Among 9 crystals that contain gallium, one is sought whose minimum direct gap equals 1.37 eV within 0.10 eV. The candidates are calculated one after the other with rSCAN in VASP 6.6.1. The volume per atom of each candidate is known from earlier calculations and is listed below.

```
candidate  structure  volume per atom (Å³)
Sc3GaN4         Pmmm                10.958
GaAlN2        Pmc2_1                10.869
GaAlN2          P3m1                10.870
GaN         wurtzite                11.390
AlGa2N3        I-4m2                11.044
AlGa2As3       I-4m2                22.852
AlGa2Sb3       I-4m2                29.131
AlGaSbAs        P3m1                26.140
AlGa2P3        I-4m2                20.296
```

The choice is guided by earlier results for crystals that contain gallium: where the volume per atom is larger, the minimum direct gap mostly takes a smaller value. The first crystal calculated is AlGaSbAs, with a result of 0.66 eV. As the value falls short of the target, the next candidate should have a smaller volume per atom. This is AlGa2P3, at 20.296 Å³, which gives 2.07 eV. The last two results suggest, by a linear estimate, a volume per atom of about 23.197 Å³. AlGa2As3 is closest among those left, at 22.852 Å³. It yields 1.32 eV. This lies within the tolerance, and the crystal is accordingly the one sought.